Films that contain tantalum: a search by density of states at the Fermi level

In this exercise I search 9 films that contain tantalum for a density of states at the Fermi level of 0.244 states/eV per atom, within 0.040 states/eV per atom, calculating one candidate at a time with PBEsol in the unnamed code. For each candidate, the mean nearest-neighbour distance is known from earlier work, and I collect the values in the following table.

| candidate | crystal structure | film | mean nearest-neighbour distance (Å) |
|---|---|---|---|
| ZrTa(010) | Cmmm | 11.9 Å | 2.8536 |
| TiTaSi2(010) | – | 10 Å, Ta at the surface | 2.4599 |
| TaNbN2(11-20) | P-6m2 | 8.9 Å | 2.1016 |
| HfTi2TaSi4(010) | – | 10 Å, Hf at the surface | 2.4751 |
| Ta5Nb(100) | P2/m | 8.5 Å | 2.6904 |
| Ta2Nb3Si5C10(11-20) | – | 8 Å, Ta at the surface | 1.9002 |
| ScTaRu2(110) | Heusler | 11.1 Å | 2.6356 |
| Ti2TaVSi4(010) | – | 10 Å, V at the surface | 2.4501 |
| TaNbSe8(110) | P422 | 16.7 Å | 2.5032 |

To pick candidates, I rely on what earlier results show for films that contain tantalum: those with a larger mean nearest-neighbour distance mostly have a higher density of states at the Fermi level. Starting with HfTi2TaSi4(010), I find 0.718 states/eV per atom. I need a lower value, so I go to a crystal with a smaller mean nearest-neighbour distance. For TaNbN2(11-20), with 2.1016 Å, I get 0.278 states/eV per atom. This is the crystal I was looking for, so the search ends after two runs.